Matching a required electron affinity within films that contain indium

Using r2SCAN in VASP 6.6.1, we calculate the electron affinity of 12 films that contain indium in sequence until one reaches 3.60 eV within 0.04 eV. The structures used here were obtained from an earlier relaxation with PBEsol.

Below, each candidate is given with its band gap from prior calculations.

| candidate | crystal structure | film | band gap (eV) |
|---|---|---|---|
| AlInB2Sb4(010) | Cm | 10.1 Å | 0.23 |
| Al4InP5(11-20) | R3m | 7.8 Å | 1.67 |
| TaInO4(010) | P2/c | 17.4 Å | 3.76 |
| Al5InN6(010) | C2/m | 13.3 Å | 0.70 |
| LiInO2(11-20) | R-3m | 6.4 Å | 1.99 |
| AlInAsP(11-20) | R3m | 4.1 Å | 2.17 |
| InN(10-10) | wurtzite | 6.1 Å | 0.78 |
| GaIn4Sb3As2(11-20) | R3m | 8.9 Å | 1.08 |
| Ba9GaIn2N9(0001) | – | 8 Å, In at the surface | 0.91 |
| GaInAsP(11-20) | R3m | 8.1 Å | 1.47 |
| ScGaInN3(11-20) | P3m1 | 6.3 Å | 0.16 |
| GaInBiAs(11-20) | R3m | 4.4 Å | 1.28 |

Earlier results for films that contain indium show that a larger band gap mostly goes with a smaller electron affinity, which guides the choice of candidates.

For ScGaInN3(11-20), the first candidate, the electron affinity comes out as 4.46 eV.

This is too high, so a crystal with a larger band gap follows: GaInAsP(11-20), with 1.47 eV. It gives 3.87 eV.

Drawing a straight line through the last two results suggests a band gap near 2.07 eV. The nearest remaining candidate is LiInO2(11-20) (1.99 eV), giving 3.78 eV.

To lower the result, the search moves to a larger band gap with AlInAsP(11-20) (2.17 eV), which gives 3.61 eV.

The search concludes with this crystal, which matches the target.